Which of 11 crystals that contain zinc has a band gap of 2.475 eV, within 0.080 eV? To answer this, we run optB86b-vdW+U calculations in VASP 6.6.1, one candidate at a time. We first relax all structures with r2SCAN and then carry out the calculations on them.

The table below lists the known mean atomic mass of each candidate.

```
candidate      structure  mean atomic mass (u)
Zn6Se5S             P31m                    68
ZnS             wurtzite                    49
ZnCd5Te6            P3m1                   116
ZnSe            wurtzite                    72
Zn2PbTe2Se            Cm                   112
ZnCd5Se6            P3m1                    92
ZnCu2GeTe2Se2         P1                    85
Zn6SeS5             P31m                    53
Mg2ZnO3            P-3m1                    27
ZnCd5S6             P3m1                    68
ZnS                  R3m                    49
```

Earlier results show a trend for crystals that contain zinc. When their mean atomic mass is higher, their band gap is mostly smaller, so I let this guide the choice.

1. We begin the search with ZnCd5Te6. Its band gap comes out as 0.591 eV.
2. The value falls short of the target. We therefore try Zn6SeS5, which has a lower mean atomic mass of 53 u, and obtain 2.398 eV.

That is close enough to 2.475 eV, and the search ends with this crystal.